To see where the density of Al3In5P4N4 (P3m1) comes to 4.43 g/cm³ within 0.01 g/cm³, I varied the biaxial strain in the (0001) plane and calculated each case with PBE in Quantum ESPRESSO. The settings available to me are 0, +1, +2 and +3 %, and nothing in between.

Starting at 0 %, I got a value of 4.61 g/cm³. The value so far was too high. Since stretching a crystal usually lowers its density, I knew which side to go to, and the next run at +1 % gave 4.54 g/cm³. A straight line through the last two runs reaches the target at about +2.6 %. The nearest setting I could use was +3 %, and it gave 4.43 g/cm³. This is close enough to 4.43 g/cm³, and the search ended with that run.